### Finding the pressure that gives MgZnO2 (P-4m2) a chosen volume per atom

This section searches for the pressure that gives MgZnO2 (P-4m2) a volume per atom of 10.9 Å³, within 0.1 Å³, using LDA in CP2K 2026.2. Calculations are available only at the following settings: 0, 5, 10 and 15 GPa.

A first run at 15 GPa yields 10.0 Å³. The next run uses 5 GPa. It was chosen because the value so far is too low and because pressure lowers the volume per atom. The result is 11.2 Å³. Since the results at 5 GPa and 15 GPa bracket the target, we try 10 GPa, which lies between them, and get 10.9 Å³. Since this is close enough to 10.9 Å³, within the tolerance, no further runs are needed. The search took three runs in total.